Among 9 crystals of space group I-42m, a crystal with an effective electron mass of 0.727 mₑ, to within 0.030 mₑ, was sought. Candidates were calculated one after another with PBE, using the unnamed code.

Earlier calculations had already provided the band gap for each candidate, as shown below.

| candidate | band gap (eV) |
|---|---|
| GaCd2CuS4 | 0.51 |
| Zr3HfO8 | 4.16 |
| Zr3HfSe8 | 0.57 |
| HfTi3S8 | 0.33 |
| Na3PO4 | 3.82 |
| Sr3Li4PbN4 | 0.73 |
| LaLuAl2O6 | 3.88 |
| ZrHf3O8 | 4.46 |
| SrCaHf2O6 | 4.19 |

Among crystals of space group I-42m, a larger band gap had been found mostly to go with a larger effective electron mass in earlier results. The search made use of this trend.

The first calculation, for Na3PO4, yielded 0.501 mₑ. The value lay below the target, so the search moved to a larger band gap. For ZrHf3O8, with 4.46 eV, the calculation gave 0.884 mₑ. A straight line through the last two results put the target at a band gap of about 4.20 eV. Of the candidates left, SrCaHf2O6 came nearest, at 4.19 eV, and it gave 0.846 mₑ. Being too high, the result led to the choice of LaLuAl2O6, a crystal with a smaller band gap of 3.88 eV, which yielded 0.746 mₑ. This crystal matched the target of 0.727 mₑ, and the search ended after four runs.